**Screening crystals that contain aluminium for a target volume per atom**

The task is to find, among 14 crystals that contain aluminium, a crystal with a volume per atom of 36.808 Å³, within 0.700 Å³. Candidates are calculated one at a time with PBE+D3(BJ) in GPAW.

Known values of mean atomic mass for all candidates are given below.

\begin{tabular}{lrr}
\hline
candidate & structure & mean atomic mass (u) \\
\hline
AlGa2Sb2As & P3m1 & 80.81 \\
Al6Ga2Te3Se5 & Pm & 67.44 \\
AlB5As6 & Amm2 & 44.21 \\
TaAlTe4 & P2/m & 119.72 \\
Al2SeS & P-3m1 & 41.25 \\
AlB3N4 & Pmm2 & 14.43 \\
AlGa4InAs6 & C222 & 72.52 \\
AlBiS3 & P3m1 & 66.43 \\
Al3InAs2P2 & P-4m2 & 50.94 \\
AlHO2 & Pmn2\_1 & 15.00 \\
AlGa3As2P2 & Cm & 55.99 \\
LiAlI4 & I4\_1md & 90.25 \\
Al2SiPbO6 & P-3m1 & 38.52 \\
Al5Ga3Te3Se3S2 & Pm & 64.24 \\
\hline
\end{tabular}

Earlier results for crystals that contain aluminium show that a higher mean atomic mass mostly comes with a larger volume per atom. This trend guides the choice of candidates. For Al3InAs2P2, the first candidate, the volume per atom comes out as 22.708 Å³. Since the value falls short of the target, a crystal with a higher mean atomic mass is chosen next. This is LiAlI4, at 90.25 u, which gives 36.358 Å³. This matches the target within the tolerance, so this crystal is the one sought.